### AgIr (WC type): finding the share of Ir replaced by Pt that gives the wanted density

I wanted the share of Ir replaced by Pt at which AgIr (WC type) has a density of 15.57 g/cm³, to within 0.02 g/cm³. To find it, I ran PET-OMat-S in UPET. I have 0, 25, 50, 75 and 100 % to choose from when setting up runs, and nothing in between.

First run: 0 %, result 15.64 g/cm³. Since the starting setting was already an extreme one and the result was too high, I could only move in one direction. The next run, with 50 %, gives 15.50 g/cm³.

A straight line through the last two runs reaches the target at about 25 %. The nearest setting available is 25 %, which gives 15.57 g/cm³. This lies within the tolerance, which ends the search after three runs.